At which biaxial strain in the (11-20) plane does the strain normal to the plane of SiO2 (P6_222) come to 1.0 %, within 0.2 %? I tried to answer this with non-SCC DFTB calculations in DFTB+ 25.1. I could only run the calculations at -2, -1, +1 and +2 %, so the answer has to come from those settings.

My first run, at -2 %, gives 2.2 %. So far the value was too high. It is well established that a crystal that is stretched in a plane usually gets thinner across it, so the next setting to try was -1 %, and it gave 1.1 %. This falls within the tolerance, and I stopped there.